# Finding the pressure at which CoNiPt2Si2 (R3m) reaches the wanted volume per atom

The question here is at which pressure the volume per atom of CoNiPt2Si2 (R3m) reaches 13.729 Å³, within 0.040 Å³. I answered it with PBEsol calculations in SIESTA 5.4.2. Keep in mind that we can run it at 0, 3, 6 and 12 GPa, and at no other setting.

The first setting tried was 0 GPa, and it gave 14.104 Å³. The value so far is too high. Since pressure lowers the volume per atom, the next setting belongs on the side that corrects this, so I tried 3 GPa, which gives 13.905 Å³. Drawing a straight line through the last two results puts the target at roughly 5.7 GPa. The closest setting I could use was 6 GPa, and it gave 13.721 Å³. This result is close enough to 13.729 Å³, so no further runs are needed. The search took three runs in total.

Here are all the runs described above, in the order I made them.

| pressure (GPa) | volume per atom (Å³) |
|---|---|
| 0 | 14.104 |
| 3 | 13.905 |
| 6 | 13.721 |